Calculations with PBEsol in VASP 6.6.1 are used to find which of 11 films that contain molybdenum has a density of states near the Fermi level of 0.607 states/eV per atom to within 0.020 states/eV per atom, treating one candidate at a time. The mean nearest-neighbour distance of each candidate is known from earlier calculations and is listed below.

```
candidate       crystal structure    film  mean nearest-neighbour distance (Å)
Ta3Mo2(010)                  Fmmm   9.2 Å                                2.720
WMo(100)                     Cmmm  11.0 Å                                2.663
Pd8Mo(110)                 I4/mmm  11.6 Å                                2.669
Ti2Mo3(100)                  C2/m   6.3 Å                                2.559
MoP(11-20)                WC type   4.8 Å                                2.396
W2MoSi6(100)                 C2/m   7.8 Å                                2.535
Ti2VMoN2(100)                Imm2   8.0 Å                                1.970
Ti2WMoC4(010)                C2/m   7.6 Å                                2.076
MoC(110)              zinc blende   8.2 Å                                1.960
W2MoN3(11-20)               P-6m2   4.3 Å                                2.077
TiRuMo2N2(100)               Imm2   4.2 Å                                2.049
```

The choice of the next candidate is guided by earlier results for films that contain molybdenum, in which a larger mean nearest-neighbour distance is mostly accompanied by a higher density of states near the Fermi level.

The first crystal taken up is Ti2Mo3(100), and its density of states near the Fermi level is found to be 1.279 states/eV per atom. This is above the target, so a crystal with a smaller mean nearest-neighbour distance is taken next. The choice is MoC(110), whose mean nearest-neighbour distance is 1.960 Å, and it gives 0.611 states/eV per atom. The result matches the target of 0.607 states/eV per atom within the tolerance, so this crystal is the one sought, found after two runs.